This search looked for a crystal among 11 crystals with the rock-salt structure whose minimum direct gap was 3.438 eV to within 0.300 eV. Each candidate was calculated separately with HSE06@PBE in GPAW. Structural relaxation had been done earlier with PBEsol, and those structures were used as input. Each candidate is listed below with its mean atomic mass, which was known before the search.

| candidate | mean atomic mass (u) |
|---|---|
| CaTe | 83.84 |
| ZnO | 40.69 |
| BeO | 12.51 |
| KI | 83.00 |
| TlF | 111.69 |
| LiF | 12.97 |
| KF | 29.05 |
| LiI | 66.92 |
| CsF | 75.95 |
| NaF | 20.99 |
| RbF | 52.23 |

In earlier results for crystals with the rock-salt structure, a smaller minimum direct gap was mostly found where the mean atomic mass was higher. This trend guided the search.

1. CsF was calculated first and gave 7.712 eV.
2. To bring the value down toward the target, TlF was taken next for its higher mean atomic mass of 111.69 u. The result was 2.884 eV.
3. Since the last result fell short of the target, CaTe was tried next, as its mean atomic mass of 83.84 u was lower. It gave 3.573 eV.

This crystal was accepted as the one sought, which ended the search.